Among 12 crystals of space group Cm, the aim was a volume per atom of 27.680 Å³ to within 0.700 Å³. Each candidate was calculated in turn with PET-MAD-S 1.6 in UPET 0.3.1.

The mean atomic mass was already known for each candidate and is listed below.

| candidate | mean atomic mass (u) |
|---|---|
| Zn3HgTe3Se | 107.31 |
| W2MoSi5Ge | 75.19 |
| SiGe6Sn4C | 79.23 |
| GaIn4As5 | 90.36 |
| AlGaIn4Sb4As2 | 99.41 |
| ZrSi3Ge4 | 58.25 |
| YAl3B2N6 | 22.96 |
| Ge5Sn3 | 89.91 |
| Zr4HfV2N7 | 53.09 |
| Ge5C3 | 49.90 |
| Mg5HgTe2Se3S | 70.52 |
| BaSrHfTiO6 | 54.73 |

Earlier results for crystals of space group Cm showed that those with a higher mean atomic mass mostly had a larger volume per atom, and this guided the choice.

For the first candidate, Ge5C3, the volume per atom came out as 14.496 Å³. To bring the value up, we picked GaIn4As5, with a higher mean atomic mass of 90.36 u, and obtained 27.324 Å³. This crystal was the one sought, which ended the search.